At which biaxial strain in the (0001) plane does the strain normal to the plane of WMoN2 (P3m1) reach -0.55 %, within 0.10 %? We answer this with PBE calculations in the unnamed code. We can only run the calculation at -2, -1, +1 and +2 %. No other settings are available.

Our first calculation is at -1 %. It yields 0.60 %.

The last run gives a value that is too high. The next setting follows from the fact that a crystal that is stretched in a plane usually gets thinner across it. It is +2 %, and it gives -1.27 %.

A straight line through the last two runs reaches the target at about +0.8 %. The nearest available setting is +1 %. It gives -0.62 %.

That is within the tolerance, so the search stops here.